### A target minimum direct gap among crystals that contain selenium

Goal: a minimum direct gap of 0.64 eV (tolerance 0.06 eV) among 14 crystals that contain selenium. Method: PBEsol in the unnamed code, one candidate per run.

The table below gives the formation energy of each candidate, taken from earlier calculations.

| candidate | structure | formation energy (eV/atom) |
|---|---|---|
| K5AgSe3 | P-62m | −0.831 |
| Ge2SnTe2Se | P1 | −0.190 |
| MgPb2Te2Se | I4/mmm | −0.535 |
| MgAl4As4Se | R3m | −0.569 |
| Al2Au2SeS3 | C2 | −0.583 |
| Cd2TeSe | I-42d | −0.469 |
| Zn2SeS | I-42d | −0.745 |
| MgInAsSe | R3m | −0.648 |
| BaW2Se6 | C2/m | −0.614 |
| Al2Se3 | P6_1 | −0.814 |
| Cd2TeSe | P-4m2 | −0.462 |
| Zn2Cd4SeS5 | P3m1 | −0.656 |
| Zn7HgTe2Se6 | Amm2 | −0.530 |
| Sc2Se3 | P-3m1 | −1.663 |

I guide the choice by a trend seen in earlier results for crystals that contain selenium: those with a higher formation energy mostly have a smaller minimum direct gap.

1. I began with MgAl4As4Se, whose minimum direct gap I calculated as 1.57 eV.
2. To bring the value down, I picked Cd2TeSe (P-4m2), with a higher formation energy (−0.462 eV/atom), and got 0.40 eV.
3. By a linear estimate from the last two results, the target corresponds to a formation energy near −0.484 eV/atom. The closest candidate left is Cd2TeSe (I-42d), at −0.469 eV/atom. It gave 0.51 eV.
4. To bring the value up, I picked MgPb2Te2Se, with a lower formation energy (−0.535 eV/atom), and got 0.96 eV.
5. The result is above the target. Next came Zn7HgTe2Se6, with a higher formation energy of −0.530 eV/atom, which gave 0.62 eV.

This is the crystal the search was meant to find, and no further candidates need checking.